# Selecting from crystals that contain oxygen by density

Among 10 crystals that contain oxygen, one with a density of 6.684 g/cm³ (tolerance 0.200 g/cm³) is sought. Each candidate is calculated separately, vdW-DF-C09 in SIESTA. The table lists the mean atomic mass, known beforehand, for each candidate.

| candidate | structure | mean atomic mass (u) |
|---|---|---|
| NaNbO3 | R3c | 32.78 |
| BaTiO3 | P4mm | 46.64 |
| Ca2TaBiO6 | P2_1/c | 56.61 |
| V2AgHO6 | R3 | 30.68 |
| TiSiN2O | Cc | 23.99 |
| KV2HO6 | R3 | 23.80 |
| NiH2O2 | P-3m1 | 18.54 |
| Sr3CaZn2W2O12 | P1 | 49.67 |
| MnFeBi2O6 | R-3 | 62.47 |
| HfCdMoO6 | P312 | 53.65 |

Among crystals that contain oxygen, a higher mean atomic mass has mostly gone with a higher density in earlier results. The search uses this to pick candidates. The search starts at KV2HO6, which gives a density of 3.215 g/cm³. Too low. HfCdMoO6, whose mean atomic mass is 53.65 u, is higher in mean atomic mass and gives 7.093 g/cm³. Linear estimate: target near mean atomic mass 50.50 u. Sr3CaZn2W2O12, at 49.67 u, is closest among those left and gives 6.731 g/cm³. That is within the tolerance around the target of 6.684 g/cm³, so this crystal is the answer. The search took three runs.